For Ga3AlAs4 (Cm), we seek the biaxial strain in the (001) plane that yields a band gap of 0.710 eV to within 0.004 eV, by means of PBEsol calculations in the unnamed code. The search is restricted to the discrete settings -1, -0.5, 0, +0.5 and +1 %.

A first run is performed at 0 % and gives 0.684 eV. This falls short of the target, and a single run does not indicate the direction of change, so a second run is performed at -0.5 %, giving 0.701 eV.

Moving further in the same direction, to -1 %, is required, as the last step did not go far enough. The result is 0.711 eV. The target of 0.710 eV is reached at -1 %, where the value is 0.711 eV. In total, three runs were needed. Interpolating between the calculated points, the target of 0.710 eV itself would be attained at about -0.950 %.